Aim: the biaxial strain in the (0001) plane that brings the band gap of CdPtF6 (R-3) to 2.07 eV, within 0.01 eV. Method: LDA in Quantum ESPRESSO 7.5. For the structures, I used those obtained earlier by relaxation with PBEsol. My calculations are restricted to the settings -2.4, -1.2, 0, +1.2 and +2.4 %, so I cannot evaluate any value in between.

My first calculation is at -1.2 %, with a result of 2.12 eV. This is too high. With only one run, I cannot tell which way to go, so I try -2.4 % next. It gives 2.15 eV.

Drawing a straight line through the last two runs puts the target at roughly +0.8 %. I take +1.2 %, the nearest available, and get 2.07 eV. This is within the tolerance, so I stop here.